Target: mean nearest-neighbour distance of Nb4W3Mo (Pm) equal to 2.6600 Å (tolerance 0.0060 Å). Varied: biaxial strain in the (001) plane. Method: PET-MAD-S 1.6, UPET 0.3.1. No runs are provided outside the set -4.5, -3, -1.5 and 0 %.

A first calculation at 0 % gives 2.7695 Å. −3 % is chosen next. The value so far is too high, and stretching a crystal usually moves its atoms apart. The run with −3 % gives 2.7003 Å. Fitting a straight line to the last two results puts the target near −4.7 %. The run at −4.5 %, the closest available setting, gives 2.6585 Å. This is within the tolerance, and the search ends.